Finding the biaxial strain in the (001) plane that gives Rb2S (antifluorite) a wanted volume per atom

At which biaxial strain in the (001) plane does the volume per atom of Rb2S (antifluorite) reach 38.40 Å³, within 0.08 Å³? We answer this with MS2 calculations in GPAW. Keep in mind that runs can be done at -1.6, -0.8, 0, +0.8 and +1.6 % and nowhere in between.

We start at +1.6 % and get 39.62 Å³.

The value is too high. Since stretching a crystal usually gives it more volume, the next setting to try is 0 %, which gives 38.82 Å³.

A straight line through the last two runs reaches the target at about -0.84 %. The nearest available setting is -0.8 %, which gives 38.43 Å³.

This meets the target within the tolerance, and the search ends.